**Matching a required effective electron mass among crystals that contain hafnium**

Which of 11 crystals that contain hafnium reaches an effective electron mass of 1.87 mₑ, within 0.06 mₑ? Candidates are calculated one after another with PBEsol in SIESTA. Earlier calculations provide the following band gaps for the candidates.

| candidate | band gap (eV) |
|---|---|
| BaSrHf2O6 (Fm-3m) | 3.56 |
| CsCaHfNbO6 (F-43m) | 2.34 |
| Sr2ZrHfO6 (P4/m) | 3.35 |
| Sr2HfTiO6 (Pmm2) | 2.49 |
| HfTiO4 (Cmmm) | 2.09 |
| HfTiS4 (I-4) | 1.50 |
| HfInAu (half-Heusler) | 0.39 |
| Hf2SiGeO8 (C2/m) | 1.37 |
| ZrHfO4 (P4/nbm) | 3.77 |
| HfSn2N4 (P2_1/m) | 0.68 |
| HfSiCO6 (P1) | 4.55 |

The choice is guided by earlier results for crystals that contain hafnium: where the band gap is larger, the effective electron mass is mostly larger as well. The search starts with HfSn2N4: effective electron mass is 0.28 mₑ. The result is below target. Next is HfSiCO6, with a larger band gap of 4.55 eV, giving 1.88 mₑ. The target is met within the tolerance, and this crystal ends the search.